## Screening crystals of space group P4mm that contain oxygen for a target mean nearest-neighbour distance

Here the question is which of 12 crystals of space group P4mm that contain oxygen reaches a mean nearest-neighbour distance of 2.2446 Å, give or take 0.0100 Å. The mean nearest-neighbour distance is computed for one candidate at a time, with r2SCAN+rVV10 in VASP. The table gives the known mean atomic mass of every candidate.

| candidate | mean atomic mass (u) |
|---|---|
| ZnGeO2 | 43 |
| LaFeO3 | 49 |
| MgTiO3 | 24 |
| ZnCdCuO3 | 48 |
| CdSn3O4 | 67 |
| MgZn2CdO4 | 41 |
| CdPbO2 | 88 |
| NaTiO3 | 24 |
| ZnCdSnO3 | 57 |
| MgCdPb2O4 | 77 |
| LiNbO3 | 30 |
| LiGaO2 | 27 |

We can use a trend from earlier results for crystals of space group P4mm that contain oxygen: those with a higher mean atomic mass mostly show a larger mean nearest-neighbour distance. Starting with ZnCdSnO3, we obtain 2.1271 Å. The result is too low. Going to a higher mean atomic mass leads us to CdSn3O4 (mean atomic mass 67 u), with a result of 2.1959 Å. We next take MgCdPb2O4, whose mean atomic mass of 77 u is closest to the linear estimate of 74 u from the last two results. It gives 2.1777 Å. With MgCdPb2O4, the result moved the wrong way. The rule of thumb is only a rough guide, and the mean atomic mass is not all that matters. We carry on. Since the result is below the target, the next candidate should have a higher mean atomic mass. We choose CdPbO2 (88 u), which gives 2.2481 Å. This crystal therefore meets the target of 2.2446 Å, and the search is complete.